## Tuning the lattice parameter a of Co3S4 (Fd-3m) by share of Co replaced by Cu

To find the share of Co replaced by Cu at which the lattice parameter a of Co3S4 (Fd-3m) comes to 9.721 Å within 0.020 Å, we ran r2SCAN calculations in VASP. Calculations could be set up at 0, 33.3, 66.7, 83.3 and 100 % and at no other settings.

The first run, at 0 %, gave 9.255 Å.

After the first run at the end of the range gave too low a value, the only settings left were on one side of it. We ran 33.3 % next. The result was 9.425 Å.

This moved toward the target without reaching it, so we continued to 66.7 %. The result was 9.579 Å.

Drawing a straight line through the last two results put the target near 97 %. The closest setting we could use was 100 %. It gave 9.717 Å.

This was close enough to 9.721 Å, which ended the search after four runs.

The following table lists the runs in the order in which they were done.

```
share replaced (%)  a (Å)
0                   9.255
33.3                9.425
66.7                9.579
100                 9.717
```